# Crystals of space group R32: search for a given band gap

To find which of 9 crystals of space group R32 reaches a band gap of 2.91 eV within 0.10 eV, we ran PBE calculations in SIESTA, one candidate at a time. All calculations started from structures that had been relaxed with PBEsol. The candidates and their already known mean atomic masses were as follows.

| candidate | mean atomic mass (u) |
|---|---|
| InFeO3 | 43.73 |
| La2ZrPbO6 | 67.22 |
| LaIn2BiO6 | 67.35 |
| SrZrGa2O6 | 41.43 |
| LaRu2SbO6 | 55.88 |
| AlGaO3 | 28.94 |
| LaYGa2O6 | 46.33 |
| LaAl2BiO6 | 49.78 |
| LaYSc2O6 | 41.37 |

Earlier results had shown that, for crystals of space group R32, the mean atomic mass and band gap mostly move in opposite directions, a higher mean atomic mass going with a smaller band gap. This informed the choice.

We started with InFeO3, which gave 0.25 eV. The value was below the target. We moved to a lower mean atomic mass and took AlGaO3 (28.94 u), which gave 4.03 eV. Since the result was too high, we chose LaYSc2O6, with a higher mean atomic mass (41.37 u). Its result was 3.98 eV. The value was above the target. We moved to a higher mean atomic mass and took SrZrGa2O6 (41.43 u), which gave 3.18 eV. No crystal was found. The rule used for the search, together with the results up to that point, placed the required mean atomic mass between 41.43 u and 43.73 u. None of the remaining candidates had a value there. Of the crystals computed, SrZrGa2O6 came closest, with 3.18 eV.